## Search among crystals of three elements by volume per atom

Which of 11 crystals of three elements has a volume per atom of 9.894 Å³, within 0.600 Å³? The volume per atom is calculated for one candidate at a time with PBEsol in VASP 6.6.1. The mean atomic mass, already known, is listed for each candidate below.

\begin{tabular}{lrr}
\hline
candidate & structure & mean atomic mass (u) \\
\hline
HfTaN2 & P4/mmm & 97 \\
YAlRh3 & cubic perovskite & 85 \\
Zr2AlP & Pmn2\_1 & 60 \\
CdSnP2 & P3m1 & 73 \\
SnBi2Se4 & Fmmm & 122 \\
IrRu4W & Amm2 & 130 \\
Mg4Zn3O7 & C2/m & 29 \\
CuAu2Sn3 & P-3m1 & 136 \\
Ni5PdGe3 & Amm2 & 69 \\
V2SeS & P-6m2 & 53 \\
Si2CN4 & P2\_1/m & 18 \\
\hline
\end{tabular}

Among crystals of three elements, a higher mean atomic mass has mostly gone with a larger volume per atom in earlier results, and the search uses this as a guide. A first calculation, for Zr2AlP, yields a volume per atom of 17.535 Å³. Since the result is too high, the next candidate has a lower mean atomic mass. Si2CN4, with 18 u, gives 9.012 Å³. The last two results, joined by a straight line, point to a mean atomic mass of about 22 u. Taking Mg4Zn3O7 (29 u), the closest remaining, gives 9.520 Å³. With this crystal found, the search is complete after three runs.